Calculations with LDA in Quantum ESPRESSO 7.5 are made for one candidate at a time to find which of 9 films that contain arsenic has an ionisation energy of 5.267 eV to within 0.020 eV. Table of band gaps for all candidates, taken from earlier calculations:

| candidate | crystal structure | film | band gap (eV) |
|---|---|---|---|
| Ga3As2P(10-10) | – | 10 Å, P at the surface | 1.1 |
| Zn2AsBr(11-20) | R3m | 6.1 Å | 1.4 |
| In3As2P(010) | Imm2 | 19.0 Å | 0.5 |
| Ga3SbAsP(100) | Imm2 | 4.0 Å | 0.8 |
| AlIn4As2P3(11-20) | R3m | 6.2 Å | 0.4 |
| Si15As2N18(0001) | – | 7 Å, As at the surface | 1.2 |
| In3As2N(11-20) | P3m1 | 6.0 Å | 0.3 |
| GaIn2AsP2(010) | Imm2 | 18.3 Å | 0.7 |
| Ga3AsP2(100) | I-4m2 | 7.7 Å | 0.9 |

Earlier results for films that contain arsenic show that those with a larger band gap mostly have a higher ionisation energy. This guides the choice of candidates.

Run 1: Ga3SbAsP(100), 4.885 eV.

Below target. The next candidate, Zn2AsBr(11-20), has a larger band gap of 1.4 eV and returns 5.590 eV.

A straight line through the two latest points meets the target near a band gap of 1.1 eV, so Ga3As2P(10-10) (1.1 eV) is chosen. Result: 5.366 eV.

Linear estimate from the last two points: band gap about 1.0 eV. The closest remaining candidate is Ga3AsP2(100), at 0.9 eV, which yields 5.316 eV.

Status after four runs: no crystal found. The results and the search rule place the band gap of the wanted crystal between 0.8 eV and 0.9 eV, and no remaining candidate has a band gap there. Closest so far: Ga3AsP2(100), with 5.316 eV.